Calculations with GPAW 26.7.0 at the PBEsol level are used to find the share of Bi replaced by Sc at which Bi2SeO2 (I4/mmm) has a mean nearest-neighbour distance of 2.501 Å ± 0.010 Å. The permitted settings are 0, 25, 50 and 75 %. No other values can be requested.

A first calculation at 50 % gives 2.322 Å. Below target, direction unknown. Next run at 0 %: 2.502 Å. That lies within the tolerance, so no further runs are made. Interpolation between runs places exactly 2.501 Å at about 0.3 %.